Which of the crystals of two elements meets a target bulk modulus

Which of 13 crystals of two elements has a bulk modulus of 77 GPa, within 3 GPa? The bulk modulus is calculated with PBE+D3 in GPAW, one candidate at a time. The mean nearest-neighbour distance of every candidate is known from earlier calculations:

| candidate | mean nearest-neighbour distance (Å) |
|---|---|
| ZnS (wurtzite) | 2.33 |
| SrO (rock salt) | 2.58 |
| InN (wurtzite) | 2.17 |
| LiBr (zinc blende) | 2.51 |
| InS (rock salt) | 2.81 |
| InSe (rock salt) | 2.93 |
| AlAs (wurtzite) | 2.47 |
| GaP (R-3m) | 2.31 |
| Mg2Si (antifluorite) | 2.72 |
| InAs (zinc blende) | 2.65 |
| BaHg (CsCl type) | 3.59 |
| CaHg (CsCl type) | 3.25 |
| ZnTe (wurtzite) | 2.64 |

The choice draws on earlier results for crystals of two elements: there, a larger mean nearest-neighbour distance usually comes with a lower bulk modulus. First calculated is InN: 129 GPa. This is too high, so the next candidate has a larger mean nearest-neighbour distance: InS, at 2.81 Å. It gives 61 GPa. Linear estimate: a mean nearest-neighbour distance of about 2.66 Å. Nearest remaining candidate: InAs, at 2.65 Å, giving 53 GPa. The value of InAs went the wrong way, so the mean nearest-neighbour distance does not settle the result on its own. The search continues. A smaller mean nearest-neighbour distance should raise the result, so GaP (2.31 Å) follows and gives 77 GPa. This is the crystal the search was looking for.